W2MoSe3S3 (single layer): finding the strain along the line at right angles to a shortest lattice vector under uniaxial stress that gives a chosen band gap

For W2MoSe3S3 (single layer) I wanted the strain along the line at right angles to a shortest lattice vector under uniaxial stress at which the band gap reaches 1.600 eV, within 0.010 eV. I searched for it with PBEsol calculations in CP2K 2026.2. The geometries were relaxed with r2SCAN in a separate step before I ran these calculations. Runs can be done at 0, +1.2, +2.4 and +3.6 % and at no other setting.

The first run, at +2.4 %, gave 1.452 eV. The result lies below the target, but one run says nothing about the direction, so I added a run at +1.2 %. That gave 1.557 eV. Since the last step helped but fell short, I moved on to 0 %, which gave 1.605 eV. Since this lies within the tolerance, no further runs were needed. The search took three runs in total. Between the runs, an interpolation puts the exact value of 1.600 eV at about +0.12 %.